# Selection of crystals of space group I-4m2 by formation energy

The search seeks, among 10 crystals of space group I-4m2, one with a formation energy of -0.3889 eV/atom to within 0.0900 eV/atom, calculating each candidate in turn with PBE in the unnamed code. The table lists the mean nearest-neighbour distance of each candidate as obtained in earlier calculations.

\begin{tabular}{lr}
\hline
candidate & mean nearest-neighbour distance (Å) \\
\hline
FeSbO4 & 2.00 \\
In3SbP2 & 2.65 \\
Si9Ge & 2.38 \\
ScAgSO & 2.35 \\
HfSi2GeO8 & 1.71 \\
RbZn2AsSe & 2.61 \\
Mg5TeSe4 & 2.62 \\
YAgSO & 2.49 \\
FePdB2 & 2.00 \\
GdV2BiO8 & 1.84 \\
\hline
\end{tabular}

The choice is guided by earlier results for crystals of space group I-4m2, in which the formation energy is mostly higher where the mean nearest-neighbour distance is larger.

Calculation begins with GdV2BiO8, whose formation energy is -2.4971 eV/atom.

To raise the result, In3SbP2, with a larger mean nearest-neighbour distance of 2.65 Å, is calculated next: -0.1418 eV/atom.

From the last two results, a linear estimate gives a mean nearest-neighbour distance of about 2.57 Å. The closest candidate left is RbZn2AsSe (2.61 Å), which gives -0.4486 eV/atom.

This crystal is therefore the one sought, and the search ends.